### Which of the crystals of space group R3m that contain oxygen has the wanted longitudinal speed of sound

Which of these 11 crystals of space group R3m that contain oxygen reaches a longitudinal speed of sound of 5.657 km/s, to within 0.200 km/s? Candidates were calculated one by one, PBEsol in VASP 6.6.1. Known beforehand for each candidate is its mean atomic mass:

```
candidate,mean atomic mass (u)
KClO3,24.5
MgAlInO4,32.9
ScInO3,41.6
BaTiO3,46.6
MgScGaO4,29.0
Al2CO,20.5
RbClO3,33.8
RbIO3,52.1
Rb2IBrO6,47.4
KNbO3,36.0
HfSnO3,69.0
```

Earlier results for crystals of space group R3m that contain oxygen show that those with a higher mean atomic mass mostly have a lower longitudinal speed of sound. That guides the choice here.

The calculated longitudinal speed of sound of ScInO3, the first candidate, is 6.697 km/s.

Since the value is too high, a higher mean atomic mass is needed. Rb2IBrO6, with 47.4 u, gives 3.124 km/s.

From a straight-line estimate the target should lie at a mean atomic mass of about 43.3 u. Next is BaTiO3 (46.6 u), giving 5.676 km/s.

This crystal meets the target within the tolerance. Total: three runs.